### Biaxial strain in the (10-10) plane required for a given volume per atom of ReMoO6 (P6/mmm)

Target: a volume per atom of 15.252 Å³ for ReMoO6 (P6/mmm), within 0.050 Å³. Variable: biaxial strain in the (10-10) plane. Method: PET-MAD-S 1.6 in UPET. Only the settings 0, +1, +2 and +3 % are accessible to the calculations.

The first run, at 0 %, gives 14.629 Å³. +2 % is chosen next because the value so far is too low and stretching a crystal usually gives it more volume. It gives 15.114 Å³. By a linear estimate through the last two points, the target lies at about +2.6 %. The next run uses +3 % and yields 15.368 Å³. No available setting meets the target. The neighbouring settings +2 % and +3 % give results on either side of 15.252 Å³, both outside the tolerance. Closest is +3 %, with 15.368 Å³. Linear interpolation between the two places the target at about +2.5 %.